The minimum direct gap of WMoTe4 (P-6m2) depends on the biaxial strain in the (0001) plane. We seek the setting that gives 1.14 eV, within 0.02 eV, using calculations with HSE06 in PySCF. The crystal structures used here had previously been relaxed with rev-vdW-DF2. Runs may be carried out at 0, +1.5, +3 and +4.5 %, and at no other settings.

We begin at +1.5 %, which yields 1.26 eV. This value is too high. One run alone cannot show which way to go, so we next calculate at +4.5 %, with the result 1.05 eV. Drawing a straight line through the two most recent points, we expect the target at roughly +3.2 %. The closest setting we can use is +3 %. It gives 1.15 eV. This agrees with the target within the tolerance, and the search concludes.